The task is to find the pressure at which RuO4 (C2/c) has a band gap of 4.14 eV, within 0.06 eV. Each trial is a G0W0@r2SCAN calculation in VASP 6.6.1. All geometries were taken from earlier relaxations with r2SCAN+D3(BJ). Runs are available at 0, 1.5, 3 and 6 GPa only, so the answer must be sought among these settings.

The first run, at 0 GPa, gives 4.82 eV. The opening run, at an extreme setting, gave too high a value. That leaves settings on a single side. Next is 1.5 GPa, with a result of 4.50 eV. A linear estimate from the last two runs puts the target at roughly 3.2 GPa. The nearest setting we can use is 3 GPa, and there the result is 4.28 eV. Since the last step helped without reaching the target, we carry on to 6 GPa and find 3.96 eV. The target of 4.14 eV lies between the results for 3 GPa and 6 GPa, which are neighbouring settings, but neither result is within the tolerance. The closer of the two is 3 GPa, with 4.28 eV. A straight line between the two results reaches the target at about 4.3 GPa.